# Searching films with (11-20) faces for a chosen ionisation energy

There are 12 films with (11-20) faces to choose from. We want one whose ionisation energy is 5.69 eV, to within 0.03 eV. The ionisation energy is calculated for each candidate in turn, with GPAW at the LDA level. The geometries come from an earlier relaxation with PBEsol. The table below shows the band gap for each candidate. These values come from earlier calculations.

| candidate | crystal structure | film | band gap (eV) |
|---|---|---|---|
| HgCdTe2(11-20) | P3m1 | 6.9 Å | 1.4 |
| Al2SbP(11-20) | R3m | 10.3 Å | 0.4 |
| AlInSbAs(11-20) | P3m1 | 6.5 Å | 0.7 |
| Si3SnC4(11-20) | P3m1 | 8.0 Å | 0.2 |
| In2AsP(11-20) | R3m | 8.5 Å | 1.0 |
| MgSiAs2(11-20) | – | 10 Å, As at the surface | 0.4 |
| LiInTe2(11-20) | P3m1 | 9.0 Å | 1.0 |
| BaSrPI(11-20) | R3m | 9.2 Å | 1.2 |
| AlGaInP3(11-20) | P3m1 | 5.9 Å | 0.5 |
| GaInSbP(11-20) | R3m | 6.4 Å | 0.2 |
| GaIn2P3(11-20) | P3m1 | 8.1 Å | 1.2 |
| MgZnSe2(11-20) | P3m1 | 10.2 Å | 2.2 |

Among films with (11-20) faces, a larger band gap mostly goes with a higher ionisation energy. This comes from earlier results. It helps us pick the next candidate.

First up is GaIn2P3(11-20), with an ionisation energy of 5.46 eV.

The result is below the target. The next candidate should have a larger band gap. We take HgCdTe2(11-20), whose band gap is 1.4 eV, and get 5.50 eV.

Below target. The next choice is MgZnSe2(11-20), with a larger band gap of 2.2 eV. Its result is 6.19 eV.

After three runs, the search ends without a match. The results point to a band gap between 1.4 eV and 2.2 eV for the wanted crystal. No candidate left to try has a band gap in that window. The nearest value came from HgCdTe2(11-20), with 5.50 eV.